# Crystals of space group F-43m that contain nickel: screening by density of states near the Fermi level

Candidates are 11 crystals of space group F-43m that contain nickel. Want density of states near the Fermi level at 1.90 states/eV per atom, within 0.06 states/eV per atom. LDA (VWN) in FLEUR, one at a time. Note on geometry. Relaxed earlier with PBEsol, a different method.

Mean atomic mass is already known for every candidate. Listed below.

```
candidate,mean atomic mass (u)
TaCoNiRu,99.91
HfCoNiRu,99.30
MnCoNi2,57.81
InNiCuSn,88.94
CoNi2Cu,59.97
CoNi2Ru,69.35
CoNi2Pd,70.68
NiCuPdSn,86.84
CoNiCuRu,70.56
NiCuAuSn,109.48
TiCoNiRu,66.64
```

Earlier results on crystals of space group F-43m that contain nickel: as the mean atomic mass rises, the density of states near the Fermi level mostly falls. A higher mean atomic mass usually means a lower density of states near the Fermi level. This guides which candidate to try.

First candidate: NiCuPdSn. Density of states near the Fermi level: 0.49 states/eV per atom. Under target, so lower mean atomic mass next. Candidate MnCoNi2, mean atomic mass 57.81 u. Result: 1.86 states/eV per atom. The crystal we looked for is found. The search ends.